Candidates: 10 crystals that contain nitrogen. Target band gap: 1.1 eV, within 0.1 eV. Method: PBEsol in the unnamed plane-wave code, one candidate at a time. The mean atomic mass of all candidates is already at hand:

```
candidate         mean atomic mass (u)
Sr2TaNO3 (Immm)                   59.7
Ta2N (CdI2 type)                 125.3
LaN (P4/nmm)                      76.5
TaCuN2 (R-3m)                     68.1
Sc5Al11N16 (P1)                   23.3
Ta2N (P-3m1)                     125.3
H4NF (P6_3mc)                      6.2
Zr2N2S (P-3m1)                    48.5
NbN (P-6m2)                       53.5
GdN (Imm2)                        85.6
```

For crystals that contain nitrogen, mean atomic mass and band gap tend to move in opposite directions. Earlier results show a higher mean atomic mass mostly paired with a smaller band gap. This steers the choice.

Candidate one is Ta2N (CdI2 type). Result: 0.0 eV. The value lies below the target. A candidate with a lower mean atomic mass is needed. GdN, at 85.6 u, gives 1.1 eV. The result matches 1.1 eV. This crystal is the answer.